Which biaxial strain in the (001) plane puts the volume per atom of Cd2SeS (P-4m2) at 28.19 Å³, within 0.02 Å³? Calculations with SevenNet-0 in SevenNet 0.13.0 settle it. Runs are only available at -0.75, 0, +0.75 and +1.5 %.

At 0 % the result is 28.07 Å³. Stretching a crystal usually gives it more volume. With the current value too low, that points to +0.75 %, and the run there gives 28.18 Å³. That meets the target of 28.19 Å³ within the tolerance, so no further runs are needed.